We look for a crystal with an ionisation energy of 5.895 eV, allowing 0.080 eV. There are 11 candidates, all films that contain zinc. The calculations use PBE in VASP, one candidate at a time.

The band gap of every candidate is known from earlier calculations. Here they are.

```
candidate	crystal structure	film	band gap (eV)
SrZn2As2(11-20)	P-3m1	6.4 Å	0.53
ZnBeTeS(11-20)	R3m	5.9 Å	1.41
CdZnS2(10-10)	P6_3mc	6.9 Å	1.49
Zn5Te2SeS2(010)	Imm2	6.2 Å	1.36
ZnBeSe2(11-20)	P3m1	3.9 Å	3.30
ZnGeN2(100)	Pna2_1	5.5 Å	1.47
CaMgZnO3(001)	–	9 Å, Ca at the surface	1.34
MgZn2Te3(11-20)	P3m1	4.4 Å	2.49
ZnGeSeC(11-20)	R3m	3.5 Å	1.57
MgZn2O3(11-20)	P3m1	9.8 Å	1.58
Mg2ZnSnO4(001)	–	9 Å, Sn at the surface	1.83
```

Earlier results for films that contain zinc help here. In these, the ionisation energy is mostly higher when the band gap is larger.

Start with Mg2ZnSnO4(001). The result is 4.525 eV.

Below the target. The next candidate, MgZn2Te3(11-20), has a larger band gap of 2.49 eV. It gives 5.590 eV.

The result is below the target. We pick a crystal with a larger band gap. This is ZnBeSe2(11-20), at 3.30 eV. It gives 6.247 eV.

Step back over the results. The rule and the values so far bound the band gap from 2.49 eV to 3.30 eV. No untried candidate fits inside these bounds. Best value reached: 5.590 eV, for MgZn2Te3(11-20). Runs made in total: three runs.